## Solution: choosing one of the crystals that contain zirconium by its effective electron mass

Problem: which of 9 crystals that contain zirconium has an effective electron mass of 0.29 mₑ, within 0.07 mₑ? I calculate the effective electron mass with PBEsol in GPAW, one candidate at a time.

For each candidate I already know the band gap from earlier calculations:

```
candidate,structure,band gap (eV)
Zr2TiPb3O9,Pm,2.448
ZrHf2O6,P-3m1,3.517
ZrHfSn2O6,Pmm2,1.266
ZrSi5N8,Pm,2.595
BaZrAl2O6,I-42m,3.023
Zr2SiGe3N8,Cm,1.082
ZrSi2GeO8,Pm,1.287
Ba8ZrHfO12,R-3,3.094
Sr3ZrHfSnO9,Amm2,3.938
```

Earlier results for crystals that contain zirconium show that those with a larger band gap mostly have a larger effective electron mass. I use this to choose the next candidate.

My first choice is ZrHf2O6, which gives 0.89 mₑ.

The result is above the target. Next I try BaZrAl2O6, whose band gap is smaller (3.023 eV), and obtain 2.12 mₑ.

With BaZrAl2O6 I went further from the target, contrary to the rule of thumb. The band gap alone does not decide the matter, and I go on. To bring the value down I need a smaller band gap, so I calculate Zr2TiPb3O9 (2.448 eV) and find 0.33 mₑ.

That matches the target of 0.29 mₑ within the tolerance, so I stop here.